The target is a degree of spin polarisation near the Fermi level of 25.79 % within 4.00 %. Candidates are 15 crystals that contain copper, calculated successively with r2SCAN+rVV10 in VASP 6.6.1. The calculations use structures previously relaxed with PBE. Each candidate's mean atomic mass is available beforehand:

| candidate | structure | mean atomic mass (u) |
|---|---|---|
| CoCu | NiAs type | 61.24 |
| MnCuSb | half-Heusler | 80.08 |
| TaCo2Cu | P4/mmm | 90.59 |
| CoNi2Cu | Cmmm | 59.97 |
| RbVCuN2 | P-4m2 | 45.59 |
| CsCuCl3 | P6_3/mmc | 60.56 |
| Co4Cu3Ag | I4/mmm | 66.78 |
| CoCu2Pt | P2/m | 95.28 |
| Li4MnCuO4 | P2/m | 21.02 |
| MnCu2SnS4 | I-42m | 53.62 |
| CoCu2Ag | P4/mmm | 73.47 |
| CoCu2Au | F-43m | 95.75 |
| CoNi2Cu | R3m | 59.97 |
| MnCu5 | P2/m | 62.11 |
| Li4FeCuO4 | P2/m | 21.11 |

Earlier results for crystals that contain copper show that a higher mean atomic mass mostly goes with a lower degree of spin polarisation near the Fermi level, which guides the choice.

1. For CoCu2Pt, the first candidate, the degree of spin polarisation near the Fermi level is 39.85 %.
2. To lower the result, the next candidate has a higher mean atomic mass: CoCu2Au at 95.75 u, yielding 26.20 %.

This crystal is the one sought, and the search ends.